The task: find the biaxial strain in the (110) plane at which Cu3N (ReO3 type) has a strain normal to the plane of −1.8 %, give or take 0.2 %. Each trial is an r2SCAN calculation run in the unnamed plane-wave code. Keep in mind that results can be obtained for -1.6, -0.8, +0.8 and +1.6 % only, so those are the settings we can check.

As a starting point we take −0.8 %, which gives 0.9 %. The value so far is too high. Since a crystal that is stretched in a plane usually gets thinner across it, the next setting should be +0.8 %. It gives −0.9 %. Drawing a straight line through the last two points, we expect the target near +1.60 %. We run the closest setting, +1.6 %, and get −1.7 %. That is within the tolerance of the target, so no further runs are needed.